### Target Young's modulus search in crystals that contain strontium

Which of 10 crystals that contain strontium has a Young's modulus of 36.38 GPa, within 8.00 GPa? The Young's modulus is calculated with PBE in VASP 6.6.1, one candidate at a time. From earlier calculations, each candidate has a known mean nearest-neighbour distance:

| candidate | structure | mean nearest-neighbour distance (Å) |
|---|---|---|
| Sr2ZrHfO6 | P4/mmm | 2.245 |
| Sr2TiSnO6 | P4/mmm | 2.155 |
| BaSrCl4 | Pmmn | 3.069 |
| SrTiO3 | R3m | 2.058 |
| Sr4Sb2O | I4/mmm | 2.872 |
| SrLi4S2Br2 | P4/mmm | 2.558 |
| Sr6BiPN2 | Fm-3m | 2.801 |
| SrSi2 | I4_1/amd | 2.625 |
| SrNbO3 | cubic perovskite | 2.199 |
| SrCa3 | Cu3Au type | 3.997 |

The choice is guided by earlier results for crystals that contain strontium: where the mean nearest-neighbour distance is larger, the Young's modulus is mostly lower. A first calculation, for SrCa3, returns 19.76 GPa. Below target, so the search moves to a smaller mean nearest-neighbour distance: BaSrCl4 at 3.069 Å gives 32.01 GPa. This is the crystal that was looked for. It meets 36.38 GPa, and the search needed two runs.